We searched 13 crystals with the rock-salt structure for a minimum direct gap of 7.31 eV (tolerance 0.30 eV), calculating one candidate after another with GLLB-SC in GPAW. The crystal structures had been relaxed beforehand with PBEsol. Known values of the mean atomic mass for the candidates are as follows.

| candidate | mean atomic mass (u) |
|---|---|
| CsF | 75.95 |
| CaTe | 83.84 |
| CsH | 66.96 |
| SrSe | 83.30 |
| SrTe | 107.61 |
| BaS | 84.70 |
| RbCl | 60.46 |
| SrS | 59.84 |
| MgTe | 75.95 |
| AgI | 117.39 |
| KI | 83.00 |
| RbBr | 82.69 |
| BaTe | 132.47 |

For crystals with the rock-salt structure, earlier results show that a higher mean atomic mass mostly goes with a smaller minimum direct gap. The choice of candidate follows this. For BaS, the first candidate, the minimum direct gap is 4.48 eV. The result is below the target, so we moved to RbCl, whose mean atomic mass is lower at 60.46 u. It gives 9.76 eV. That is too high, so next is a crystal with a higher mean atomic mass: RbBr, at 82.69 u. It gives 8.47 eV. The value is too high, so the next candidate, CaTe, has a higher mean atomic mass (83.84 u). It yields 4.05 eV. The value is too low, so the next candidate, KI, has a lower mean atomic mass (83.00 u). It yields 7.35 eV. So this is the one, and the search is complete after five runs.